Using VASP at the r2SCAN level, we search for the strain along [010] under uniaxial stress at which the transverse strain of NaSbO3 (Cmcm) equals −0.274 % within 0.040 %. Calculations could be carried out only at -2, -1, +1 and +2 %.

At −2 %, the first result is 0.403 %. The value obtained so far is too high. Since a crystal that is stretched in one direction usually shrinks across it, the next run used +1 %, which gave −0.195 %. The result approached the target without attaining it, and the next setting, +2 %, lies further on. It returns −0.401 %. The search concludes without a suitable setting. Between the neighbouring settings +1 % and +2 % the result passes through the target of −0.274 %, yet neither value is within the tolerance. Of the two, +1 % comes closest, with −0.195 %, and a linear estimate places the target at roughly +1.4 %.